We looked for the biaxial strain in the (0001) plane at which the band gap of Sn4SeS7 (R3m) comes to 0.806 eV, give or take 0.008 eV. All runs were done with PBEsol in GPAW 26.7.0. Runs exist for 0, +1.2, +2.4 and +3.6 % and for no other settings.

The search begins at 0 %, with a result of 0.851 eV. An extreme setting was tried first. The value there is too high. Only one direction is left open. Setting +1.2 % is run next. It yields 0.827 eV. Going by a straight line through the last two runs, the target should be at about +2.2 %. Running at the nearest setting, +2.4 %, gives 0.804 eV. That counts as a match for the target, and the search ends here after three runs.